The question was which of 10 crystals of space group R-3m that contain indium had an elastic constant C33 of 86.5 GPa, within 10.0 GPa. We calculated the elastic constant C33 one candidate at a time, with MACE-MPA-0 in MACE.

The table shows the volume per atom of the candidates, as found in earlier calculations.

| candidate | volume per atom (Å³) |
|---|---|
| AlInBi2 | 28.966 |
| Li4GaIn2Sb | 19.297 |
| AlIn3N4 | 11.837 |
| Ca3In3CdPb | 29.098 |
| YScIn2N4 | 13.060 |
| In2Fe4Co | 14.210 |
| Li4GaIn2As | 17.910 |
| Mg2AlIn3O8 | 12.321 |
| Li4GaIn2Bi | 20.086 |
| Ga3In2N5 | 10.981 |

Among crystals of space group R-3m that contain indium, a larger volume per atom had mostly gone with a lower elastic constant C33 in earlier results. We used this to choose.

1. Li4GaIn2Bi was calculated first. The elastic constant C33 was 57.7 GPa.
2. The value fell short, so we moved to a smaller volume per atom. Li4GaIn2Sb, at 19.297 Å³, gave 59.7 GPa.
3. Below the target. A crystal with a smaller volume per atom was needed. We took Li4GaIn2As (17.910 Å³), which gave 68.5 GPa.
4. The linear estimate gave a volume per atom of about 15.073 Å³. In2Fe4Co, at 14.210 Å³, was the nearest candidate left. Its result was 229.9 GPa.

The search ended without a match. The results so far and the search rule put the wanted volume per atom between 14.210 Å³ and 17.910 Å³. No untried candidate lay in that range. The closest result was that of Li4GaIn2As, at 68.5 GPa.